This search looks through 12 crystals that contain germanium for a longitudinal speed of sound of 5.224 km/s, within 0.100 km/s. I ran SevenNet-l3i5 calculations in SevenNet 0.13.0 for one candidate after another. The table below gives the volume per atom of each candidate, taken from earlier calculations.

```
candidate            volume per atom (Å³)
Zr2SiGeO8 (I-4)                    10.499
Mg3ZnGe4O12 (C2)                   11.378
Cd2Ge2Bi2AsP (P1)                  29.953
Pd4Si3Ge (Pm)                      15.534
Hf2SiGe3N8 (Cm)                    11.185
ZrHfGe2O8 (I-4)                    10.707
Cd2GeSnO6 (R3)                     11.888
Hf3Si2Ge2SnO16 (C2)                10.285
Na4SiGeS5O (Cm)                    23.375
Hf2GeN4 (P2_1/m)                   14.921
Co4NiGe10 (I4/mmm)                 14.846
Zr3Ge3N8 (C2)                      13.041
```

Among crystals that contain germanium, earlier results indicate that a larger volume per atom usually comes with a lower longitudinal speed of sound. This tells me which candidate to try. Starting candidate: Co4NiGe10, result 4.354 km/s. To bring the value up, I picked ZrHfGe2O8, with a smaller volume per atom (10.707 Å³), and got 6.792 km/s. Linear estimate: volume per atom of about 13.369 Å³. Nearest remaining candidate: Zr3Ge3N8, 13.041 Å³. Result: 6.333 km/s. After three runs, I am ending the search without a match. Based on the results so far and the rule guiding the search, the crystal I am looking for should have a volume per atom between 13.041 Å³ and 14.846 Å³, but none of the untried candidates falls in that range. The closest result was that of Co4NiGe10, with 4.354 km/s.